**Finding the strain along [110] under uniaxial stress at which HfRuPb2O6 (Fm-3m) reaches a target mean nearest-neighbour distance**

We look for the strain along [110] under uniaxial stress that brings the mean nearest-neighbour distance of HfRuPb2O6 (Fm-3m) to 2.1882 Å (tolerance 0.0006 Å), using MACE-MPA-0 in MACE. Runs are possible only at 0, +0.75, +1.5 and +2.25 %.

We start at +2.25 % and get 2.1768 Å.

The first run sits at an end of the available range, and its value is too low. This leaves settings on one side only. The next run uses +1.5 % and gives 2.1804 Å.

The linear estimate from the last two runs is about -0.12 %. We run at 0 %, the closest available setting, and get 2.1879 Å.

With this result inside the tolerance, the search ends. It takes three runs in all.